Which of 9 crystals of space group I-4m2 has an elastic constant C11 of 106 GPa, within 10 GPa, is determined by calculating the elastic constant C11 of one candidate at a time with MACE-MPA-0+D3(BJ) in MACE. Earlier calculations give the following values of mean nearest-neighbour distance for the candidates.

```
candidate,mean nearest-neighbour distance (Å)
ZrHfGe2O8,1.818
In5AsP4,2.573
NbAlSi2O8,1.691
LaTaGe2O8,1.850
LaTaSiGeO8,1.794
YNbSi2O8,1.731
Ga3AsP2,2.382
ScTaO4,1.999
ZnHg4Te5,2.787
```

Within crystals of space group I-4m2, earlier results associate a larger mean nearest-neighbour distance mostly with a lower elastic constant C11, which guides the choice. The first candidate is LaTaGe2O8, with a calculated elastic constant C11 of 306 GPa. The result is too high. The next candidate therefore has a larger mean nearest-neighbour distance: In5AsP4, at 2.573 Å, which gives 113 GPa. This lies within the tolerance, which identifies this crystal as the one sought.